Runs with PBE in VASP determine at which pressure the maximum zone-centre phonon frequency without LO shift of Cs2PbCl6 (Fm-3m) equals 259.92 cm⁻¹, within 2.00 cm⁻¹. We can run calculations only at 0, 1.5, 3 and 6 GPa.

A first run at 0 GPa returns 249.54 cm⁻¹. An extreme setting gives the first value, and that value is too low. The search therefore continues on the one remaining side with 1.5 GPa, which returns 260.34 cm⁻¹. That is within the tolerance, which ends the search after two runs. By interpolation, the runs give about 1.44 GPa as the setting for exactly 259.92 cm⁻¹.